At which pressure does the minimum direct gap of AlGaBN3 (Cm) come to 3.810 eV, within 0.010 eV? This is determined here with HSE06@PBE calculations carried out in GPAW. The crystal structures used here had been relaxed beforehand with r2SCAN+D3(BJ). For this question, the available settings are 0, 4, 8 and 16 GPa. Runs at any setting in between cannot be made.

The initial run is made at 8 GPa and gives 3.898 eV.

The value lies above the target. Since one run alone does not indicate the direction to take, a second calculation is done at 16 GPa, which gives 3.918 eV.

The change was in the wrong direction. Reversing it, a calculation at 4 GPa gives 3.809 eV.

This is within the tolerance, and the search ends here after three runs.